Among 12 crystals of space group P4mm that contain selenium, I looked for one with a maximum zone-centre phonon frequency without LO shift of 101 cm⁻¹, within 8 cm⁻¹. I calculated the maximum zone-centre phonon frequency without LO shift with MACE-MPA-0 in MACE, one candidate at a time.

The mean atomic mass of each candidate was already known. I list it below.

```
candidate   mean atomic mass (u)
Zr2Ge2SeO                     70
BaTiSe3                       84
Pb2TeSe                      155
GaAgTeSe                      96
NaLiCu2Se2                    52
Ta3NbSe10                    102
Hf2Si2SeS                     87
NaGaTeSe                      75
WSeO6                         45
GaTlTeSe                     120
ZrPbSe3                      107
Mg2ZnCdSe4                    68
```

Earlier results show that, among crystals of space group P4mm that contain selenium, a higher mean atomic mass mostly goes with a lower maximum zone-centre phonon frequency without LO shift. This guided which candidate I tried next. For the first candidate, GaAgTeSe, I obtained 112 cm⁻¹. Too high. I picked ZrPbSe3 next, with a higher mean atomic mass of 107 u, and obtained 292 cm⁻¹. ZrPbSe3 did not follow the rule of thumb: its result moved away from the target. So the mean atomic mass is only part of the picture, and the search continued. Since the result was too high, the next candidate needed a higher mean atomic mass. I chose GaTlTeSe, with 120 u, and got 97 cm⁻¹. The value is close enough to 101 cm⁻¹, so this crystal is the one I wanted, found after three runs.